We have 10 crystals that contain carbon, and we want to find one with a density of 6.3 g/cm³, within 0.2 g/cm³. The density is calculated with PBE in VASP, one candidate at a time. For each candidate, the mean atomic mass is already available. The table below lists it.

```
candidate     structure  mean atomic mass (u)
ZrTi3C4            Pmmm                  35.4
ZrTi3C4            Cmmm                  35.4
Ca2ScC         P4_2/mmc                  34.3
ZrC           CsCl type                  51.6
KHoC             P6/mmm                  72.0
KTe2C4           P6/mmm                  48.9
AlMo3C            P-4m2                  65.4
Zr3TiC4           Pm-3m                  46.2
Mg2C       antifluorite                  20.2
CsC2          CdI2 type                  52.3
```

Among crystals that contain carbon, a higher mean atomic mass mostly goes together with a higher density, as earlier results show. This gives us a useful hint for choosing the next candidate. First we take ZrTi3C4 (Pmmm), for which the density is 5.4 g/cm³. Too low, so next comes Zr3TiC4 with a higher mean atomic mass of 46.2 u, giving 6.2 g/cm³. Because this result is within the tolerance, this crystal is the one we were looking for.